**Target density for SiSn (wurtzite): search over biaxial strain in the (0001) plane**

At which biaxial strain in the (0001) plane does the density of SiSn (wurtzite) come to 4.394 g/cm³, within 0.010 g/cm³? Calculations with PBEsol in GPAW 26.7.0 are used to answer this. Calculations are available only at the following settings: 0, +1, +2 and +3 %.

A first calculation at 0 % gives 4.538 g/cm³. It is known that stretching a crystal usually lowers its density. As the value was too high, the search moved to +1 %, and the result was 4.467 g/cm³. From a straight line through the two latest runs, the target lies at about +2.0 %. The nearest setting available is +2 %. It gives 4.397 g/cm³. The deviation from the target is within the tolerance. The search therefore ends.

For reference, the runs are tabulated below in the order in which they were made.

```
strain (%)  density (g/cm³)
0                     4.538
1                     4.467
2                     4.397
```